Calculations with PBE in Quantum ESPRESSO were used to locate the biaxial strain in the (001) plane at which the band gap of Sr2ZrHfO6 (P4/mcc) came to 3.88 eV, within 0.01 eV. Only the settings -0.75, 0, +0.75 and +1.5 % were available for the calculations.

We started at +0.75 % and obtained 3.83 eV. As the value lay below the target and its dependence on the setting was not yet known, a second point at +1.5 % was calculated. It gave 3.79 eV. A linear estimate based on the last two runs gave about -0.19 %, and the next calculation was made at the nearest setting, 0 %. It gave 3.88 eV. This value fell within the tolerance, so the search was concluded after three runs.